The task is to find, among 11 films that contain calcium, a crystal with an ionisation energy of 4.9 eV, to within 0.1 eV. Each candidate is calculated separately with LDA in VASP 6.6.1. The following table gives the band gap of the candidates, taken from earlier calculations.

| candidate | crystal structure | film | band gap (eV) |
|---|---|---|---|
| CaZn2Sb2(11-20) | P-3m1 | 8.7 Å | 0.63 |
| SrCa2S3(001) | – | 9 Å, Ca at the surface | 2.28 |
| CaZrO3(11-20) | P3m1 | 5.3 Å | 3.48 |
| CaO(001) | rock salt | 14.2 Å | 3.13 |
| CaMoO4(001) | I4_1/a | 13.8 Å | 3.29 |
| CaMoS2Cl(100) | I-4m2 | 7.6 Å | 0.21 |
| Sr2CaF6(11-20) | P-3m1 | 5.9 Å | 5.50 |
| Sr3Ca2O5(010) | C2/m | 5.2 Å | 1.32 |
| CaTe(110) | rock salt | 4.5 Å | 2.15 |
| CaBe2As2(11-20) | P-3m1 | 7.6 Å | 1.25 |
| BaCa2Sb2(11-20) | P-3m1 | 10.2 Å | 1.12 |

For films that contain calcium, earlier results link a larger band gap to a higher ionisation energy in most cases. The choice of candidates follows this rule.

1. First we calculate CaBe2As2(11-20): the ionisation energy is 4.3 eV.
2. This is too low, so the next candidate has a larger band gap: CaTe(110), with 2.15 eV. It gives 4.9 eV.

With this result the target of 4.9 eV is met, and the search among the crystals is complete.